### Search for the biaxial strain in the (0001) plane that gives AlF3 (R-3c) a target band gap

At which biaxial strain in the (0001) plane does AlF3 (R-3c) have a band gap of 13.27 eV? A deviation of up to 0.02 eV is accepted. The search uses GLLB-SC calculations run in GPAW 26.7.0. Each crystal structure was first relaxed with PBEsol. The present values were calculated afterwards. Runs are possible only at the following settings: -3, -1.5, 0, +1.5 and +3 %.

The search starts at 0 %. The result is 13.52 eV. The result lies above the target. The direction of change is not yet known. A second run follows at −3 %. It gives 13.69 eV. Drawing a straight line through the last two runs puts the target at about +4.4 %. The run is made at +3 %, as close as possible. It gives 13.28 eV. This matches the target of 13.27 eV closely enough. The search ends.